I looked for the pressure at which NbS (NiAs type) has a lattice parameter a of 3.223 Å, allowing 0.002 Å either way, using HSE12s in the unnamed code. As it stands, we can compute results at 0, 2.5, 5 and 7.5 GPa and at no other settings.

A first run at 0 GPa gave a value of 3.266 Å. It is known that pressure usually shortens the lattice parameters. As the value was too high, the next run used 2.5 GPa, and the result was 3.251 Å. On a straight line through the two latest runs, the target falls at about 7.2 GPa. The run at 7.5 GPa, the closest available, gave 3.223 Å. With this result the target is met within the tolerance, after three runs.